Screening crystals that contain platinum for a target maximum zone-centre phonon frequency without LO shift

Search among 10 crystals that contain platinum for a maximum zone-centre phonon frequency without LO shift of 253.93 cm⁻¹, tolerance 7.00 cm⁻¹. Method: PBE+D3(BJ) in the unnamed plane-wave code, one candidate per run. Earlier calculations give the volume per atom of each candidate:

```json
[
  {"candidate": "HfPt3Se8 (C2/m)", "volume per atom (Å³)": 21.83},
  {"candidate": "PtTe2 (CdI2 type)", "volume per atom (Å³)": 24.14},
  {"candidate": "PtPb2 (P-3m1)", "volume per atom (Å³)": 25.80},
  {"candidate": "PtSnS4 (C2/m)", "volume per atom (Å³)": 20.48},
  {"candidate": "TiPtSe2S2 (Pm)", "volume per atom (Å³)": 19.42},
  {"candidate": "TiPtS4 (P2/m)", "volume per atom (Å³)": 18.23},
  {"candidate": "PtSnTe4 (C2/m)", "volume per atom (Å³)": 27.27},
  {"candidate": "PtSn2 (P-3m1)", "volume per atom (Å³)": 22.62},
  {"candidate": "PtP2 (P-3m1)", "volume per atom (Å³)": 14.46},
  {"candidate": "PtSnSe2S2 (Pm)", "volume per atom (Å³)": 21.24}
]
```

The choice follows a trend seen in earlier results. For crystals that contain platinum, those with a larger volume per atom mostly have a lower maximum zone-centre phonon frequency without LO shift. First candidate: PtSnS4. Its maximum zone-centre phonon frequency without LO shift is 329.91 cm⁻¹. The result is above target. We move to a larger volume per atom and pick PtTe2 (24.14 Å³). Result: 169.67 cm⁻¹. By a straight line through the last two results, the target lies near 22.22 Å³ in volume per atom. HfPt3Se8 is closest at 21.83 Å³. It gives 221.99 cm⁻¹. Linear estimate from the last two results: volume per atom near 20.42 Å³. Closest remaining candidate: PtSnSe2S2, at 21.24 Å³. Result: 306.94 cm⁻¹. Search closed. Based on the results so far and the search rule, the target crystal should have a volume per atom between 21.24 Å³ and 21.83 Å³. No untried candidate falls in that range. The closest result was that of HfPt3Se8, at 221.99 cm⁻¹.